We look for the pressure that brings the density of NbW (CsCl type) to 14.16 g/cm³ (tolerance 0.04 g/cm³), calculating with PBEsol in CP2K. Only the settings 0, 4, 8 and 16 GPa are available for runs.

At 0 GPa, the calculation gives 13.93 g/cm³. Pressure raises the density. With the value so far too low, the search continues at 4 GPa, which yields 14.15 g/cm³. This is within the tolerance, so the search ends.